Selecting from crystals that contain niobium by their densities of states near the Fermi level

Which of 14 crystals that contain niobium has a density of states near the Fermi level of 0.644 states/eV per atom, within 0.030 states/eV per atom? To find out, the density of states near the Fermi level is calculated with PBEsol in VASP 6.6.1 for one candidate at a time.

As a starting point, the volume per atom of each candidate is taken from earlier calculations and shown in the table.

```
candidate           volume per atom (Å³)
NbAlRh2 (P4/mmm)                    14.2
TaNbN2 (Pmm2)                       10.7
Ta3Nb2C5 (R-3m)                     11.0
BaZrNbPbO6 (Pmm2)                   14.0
NbSe (NiAs type)                    17.3
HfNb3Si4 (Pmmm)                     15.8
NbGe2Sb (R3m)                       20.1
TaNbCo6 (P-6m2)                     11.5
Nb5WMo4 (P4/mmm)                    16.3
ZrNbSn2O6 (Pmm2)                    13.9
ZrNbSn2O6 (R3m)                     14.0
NbIrRu2 (P4/mmm)                    14.4
NbCoMo (Ima2)                       14.3
Ta2Nb2CN3 (I4/mmm)                  10.6
```

Among crystals that contain niobium, a larger volume per atom has mostly gone together with a higher density of states near the Fermi level in earlier results, and the search makes use of this.

We begin with Ta3Nb2C5, which gives 0.328 states/eV per atom. This is too low, so a crystal with a larger volume per atom comes next: ZrNbSn2O6 (Pmm2), with 13.9 Å³. It gives 0.206 states/eV per atom. With ZrNbSn2O6 (Pmm2), the result departs from the target rather than approaching it. This shows that the volume per atom is not all that matters, and the search continues. Since the value falls short of the target, the search moves to NbSe, whose volume per atom of 17.3 Å³ is larger. Its result is 0.732 states/eV per atom. A straight line through the last two results puts the target at a volume per atom of about 16.7 Å³. Of the crystals left, Nb5WMo4 comes nearest, at 16.3 Å³, and gives 0.637 states/eV per atom. Here the target of 0.644 states/eV per atom is met, and the crystal in question has been found after four runs.